### Identification of a crystal with a given band gap among crystals of space group P3m1 that contain sulfur

Among 9 crystals of space group P3m1 that contain sulfur, one is sought whose band gap equals 2.454 eV to within 0.100 eV. Candidates are calculated in turn with HSE06, using the unnamed plane-wave code. All structures used here were first relaxed with PBE.

As a guide, the table below gives the mean atomic mass, which is known for every candidate:

| candidate | mean atomic mass (u) |
|---|---|
| Mg2Zn3CdSe5S | 65 |
| Zn3TeS2 | 65 |
| YAuS2 | 87 |
| Cu3SeS2 | 56 |
| Cd3TeS2 | 88 |
| CaTiSO2 | 30 |
| Zn2SeS | 60 |
| Hg3TeS2 | 132 |
| Mg3SeS2 | 36 |

Among crystals of space group P3m1 that contain sulfur, a higher mean atomic mass has generally gone together with a smaller band gap in earlier results, and the search makes use of this.

Starting with Cu3SeS2, one obtains a band gap of 0.000 eV.

As the result falls short of the target, the next candidate should have a lower mean atomic mass. CaTiSO2, with 30 u, gives 2.408 eV.

This crystal therefore meets the requirement, and the search ends.